Using the unnamed code with PBEsol, we locate the share of Cd replaced by Zn at which Cd2TeSe (P3m1) reaches a density of 5.576 g/cm³ to within 0.009 g/cm³. The available settings are limited to 0, 33.3, 50, 83.3 and 100 %.

Our starting point is 0 %, with a result of 5.761 g/cm³. Because the first run already sits at the end of the available range and its result is too high, the search continues on the one remaining side with 50 %, which yields 5.713 g/cm³. The direction is right but the step too small, so the next run uses 83.3 % and gives 5.637 g/cm³. Since the previous step falls short, we proceed in the same direction to 100 %, which yields 5.577 g/cm³. The search therefore ends after four runs, since the result falls within the tolerance.

All runs from the procedure above appear in the following table in the order we carried them out.

```
share replaced (%),density (g/cm³)
0,5.761
50,5.713
83.3,5.637
100,5.577
```